We look for the biaxial strain in the (0001) plane that brings the mean nearest-neighbour distance of MoTeSe (P6_3mc) to 2.591 Å, to within 0.001 Å, with PBE+D3(BJ) calculations run in VASP 6.6.1. You can run the calculation at -1.6, -0.8, 0, +0.8 and +1.6 %, but at no other setting.

A first calculation at 0 % yields 2.596 Å.

So far the result is too high, and stretching a crystal usually moves its atoms apart. The search therefore moves to −1.6 % and obtains 2.586 Å.

A straight line through the last two results points to roughly −0.80 %. We take −0.8 %, the nearest setting available, and get 2.591 Å.

That meets the target 2.591 Å within the tolerance. Search complete after three runs.

Below are the runs described above, in order of execution.

| strain (%) | mean nearest-neighbour distance (Å) |
|---|---|
| 0 | 2.596 |
| −1.6 | 2.586 |
| −0.8 | 2.591 |